Finding a crystal with a chosen effective electron mass among crystals of four elements

The task is to pick from 15 crystals of four elements the one whose effective electron mass comes within 0.030 mₑ of 1.311 mₑ. Calculations with LDA in CP2K are run for one candidate at a time.

The table below lists, for each candidate, the minimum direct gap obtained in earlier calculations.

```
candidate     structure  minimum direct gap (eV)
Ti2InAgO6         I-42m                    1.456
LaYSc2O6             Cm                    3.312
Cs2Al2Br3Cl3       Fmm2                    1.813
Al4GaAsP4           R3m                    1.784
SiGe2SnO8          C2/m                    2.031
Zn5TeSe2S2        I-4m2                    1.091
ZnCd5SeS5            P2                    0.873
Al2Ga2SbP3           Pm                    0.560
Ga4Sb2PN            I-4                    0.342
Sc2AlGa3N6         P2/m                    1.493
Bi4BrNO4           C2/m                    0.358
KLaTi2O6         P4/mmm                    1.988
ZrTiSn2O6          P4mm                    1.611
AlB3P2N2          P-6m2                    0.556
ZnCdSn2O4          Imm2                    1.021
```

Among crystals of four elements, earlier results show that a larger minimum direct gap mostly goes with a larger effective electron mass. This trend helps us decide which candidate to try next. Beginning with Cs2Al2Br3Cl3, we find 0.326 mₑ. Since the result is too low, we choose LaYSc2O6, whose minimum direct gap of 3.312 eV is larger. The calculation gives 1.331 mₑ. With this result the search ends, since the crystal matches the target of 1.311 mₑ.